# Adjusting the density of CdTe (zinc blende) by share of Te replaced by Se

At which share of Te replaced by Se does CdTe (zinc blende) have a density of 5.39 g/cm³, within 0.01 g/cm³? Calculations with PBE in SIESTA 5.4.2 provide the answer. It is worth keeping in mind that the runs are limited to a fixed set of settings, namely 0, 25, 50, 75 and 100 %.

Our first run is at 50 %. It gives 5.36 g/cm³.

We are below the target, and with only one run the way forward is not clear. At 0 % the value is 5.42 g/cm³.

A straight line through the last two runs reaches the target at about 25 %. The nearest setting available is 25 %, which gives 5.39 g/cm³.

The result therefore meets the target of 5.39 g/cm³ within the tolerance, and we end the search.